A search was made among 10 crystals of space group P3m1 for a minimum direct gap of 1.8 eV, within 0.1 eV, with each candidate calculated in turn using LAK in VASP 6.6.1. Before these calculations, the structures were relaxed with r2SCAN+D3(BJ).

Values of the mean atomic mass, already known for every candidate, are given in the table below.

```
candidate  mean atomic mass (u)
Sn3Se4S2                     82
ZrHfSnS6                     65
Al4TeSeS2                    47
MoSnSeS3                     65
ZrHfSnSe6                    96
In4Se3S                      91
GeSeS                        61
PtSeS                       102
PtSnSe2S2                    89
Ga3In5Se8                    88
```

Earlier work on crystals of space group P3m1 had shown a general tendency for a higher mean atomic mass to accompany a smaller minimum direct gap, and the search followed this tendency.

1. The first calculation, for MoSnSeS3, yielded 1.2 eV.
2. To raise the result, a candidate with a lower mean atomic mass was selected, namely Al4TeSeS2 (47 u). It gave 2.0 eV.
3. To lower the result, a candidate with a higher mean atomic mass was selected, namely GeSeS (61 u). It gave 1.3 eV.

The search ended without a match. The results so far, together with the rule that guided the search, placed the mean atomic mass of the wanted crystal between 47 u and 61 u, but none of the untried candidates had a mean atomic mass in that range. The closest result was that of Al4TeSeS2, at 2.0 eV.